Which of the gold-doped crystals has the wanted change in volume per atom?

Among 14 gold-doped crystals, we want one whose change in volume per atom is 3.83 %, within 0.10 %. The change in volume per atom comes from MACE-MPA-0 calculations in MACE 0.3.16, one crystal at a time.

We already know the distance to the site's neighbours of every candidate from earlier calculations:

| candidate | crystal structure | defect | mean distance to neighbours (Å) |
|---|---|---|---|
| CoCuO4 | Cmmm | Au-doped, cell of 24 atoms | 2.0240 |
| LiMg2Pt | R-3m | Au-doped, +2% biaxial strain in the (111) plane, cell of 32 atoms | 2.7995 |
| ZnCuAgSnTe4 | I-4 | Au-doped, cell of 40 atoms | 2.7472 |
| SrCu2As2 | I4/mmm | Au-doped, cell of 25 atoms | 2.6355 |
| ZnPt3 | Cu3Au type | Au-doped, cell of 32 atoms | 2.8023 |
| Mg3ZnO4 | P3m1 | Au-doped, cell of 32 atoms | 2.2554 |
| MgScGaO4 | R3m | Au-doped, cell of 28 atoms | 2.2560 |
| K4ZnAs2 | R-3m | Au-doped, cell of 28 atoms | 2.4825 |
| MgGeO3 | R-3 | Au-doped, cell of 40 atoms | 2.2955 |
| TaCo2 | cubic Laves | Au-doped, cell of 24 atoms | 2.4994 |
| TiPd3 | P6_3/mmc | Au-doped, cell of 48 atoms | 2.8061 |
| Zn6TeSeS4 | P3m1 | Au-doped, cell of 36 atoms | 2.6204 |
| Ag | fcc | Au-doped, cell of 27 atoms | 2.9429 |
| ZnSe | zinc blende | Au-doped, cell of 32 atoms | 2.6128 |

Earlier results for gold-doped crystals show a pattern. Those with a larger distance to the site's neighbours mostly have a smaller change in volume per atom. This guides our choice. The first candidate is Au-doped ZnCuAgSnTe4. The calculation gives 0.07 %. This falls short. We try Au-doped CoCuO4, with a smaller distance to the site's neighbours of 2.0240 Å. It gives 3.76 %. This matches the target of 3.83 %. The search ends here.